## Finding the biaxial strain in the (001) plane that gives MnCdSe2 (Cm) a set volume per atom

Find, with r2SCAN in VASP 6.6.1, the biaxial strain in the (001) plane that gives MnCdSe2 (Cm) a volume per atom of 27.37 Å³ within 0.05 Å³. The calculations can be run at -1.6, -0.8, 0, +0.8 and +1.6 % and at no other setting.

At 0 %: 27.01 Å³. The value is too low. Since stretching a crystal usually gives it more volume, the next setting is +0.8 %, which gives 27.27 Å³. Not far enough yet. Further on, at +1.6 %, the result is 27.51 Å³. Between neighbouring settings +0.8 % and +1.6 % the result passes 27.37 Å³ without coming within the tolerance. Best: +0.8 %, 27.27 Å³. Interpolated estimate: about +1.13 %.

The table below gathers these runs in sequence.

\begin{tabular}{lr}
\hline
strain (\%) & volume per atom (Å³) \\
\hline
0 & 27.01 \\
0.8 & 27.27 \\
1.6 & 27.51 \\
\hline
\end{tabular}